The task is to find the biaxial strain in the plane normal to [001] that brings the band gap of BN (P6_3/mmc) to 4.34 eV, within 0.01 eV. Each run is a calculation with PBE+D3(BJ) in the unnamed plane-wave code. Runs are possible only at the settings -3, -2.4, -1.8, -1.2, -0.6 and 0 %.

Step 1: run at 0 %. The value is 4.24 eV.

A first result below the target at the outermost setting leaves only one direction open. The search therefore turns to -1.2 % and finds 4.28 eV.

We draw a straight line through the last two results. It meets the target near -3.00 %. We run at -3 %, the closest setting, and get 4.39 eV.

A straight line through the last two runs reaches the target at about -2.18 %. The nearest available setting is -2.4 %. It gives 4.36 eV.

A linear estimate from the last two runs gives about -2.00 %. The nearest setting we can use is -1.8 %. There the value is 4.33 eV.

This is within the tolerance. The search ends here.